Searching crystals that contain cadmium for a target minimum direct gap

Which of 10 crystals that contain cadmium has a minimum direct gap of 4.078 eV, to within 0.100 eV? We calculate the minimum direct gap one candidate at a time with HSE06@PBE in GPAW. We took the structures as relaxed with PBE and did not relax them again.

We already know the mean atomic mass of all candidates. It is listed here.

```
candidate,structure,mean atomic mass (u)
Mg3CdGe4O8,Pm,37.74
CdPbS2,R3m,95.93
Zn3CdTe2Se2,P-4m2,90.21
Cd2SnF6,I4/mmm,50.84
CdCO3,R-3c,34.48
ZnCd2PbSe4,P3m1,101.66
ZnCdGe2O6,R3,41.90
MgZn2CdTe4,Cm,97.23
Cd3Se2S,I-4m2,87.87
Cd4Se3S,Cm,89.83
```

For crystals that contain cadmium, earlier results suggest that as the mean atomic mass rises, the minimum direct gap tends to fall. That helps in choosing which candidate to try. Our first choice is CdPbS2, with a result of 2.523 eV. Too low, so we pick a lower mean atomic mass. For Cd2SnF6, with 50.84 u, we get 4.037 eV. So this is the crystal that matches the target of 4.078 eV, and the search ends.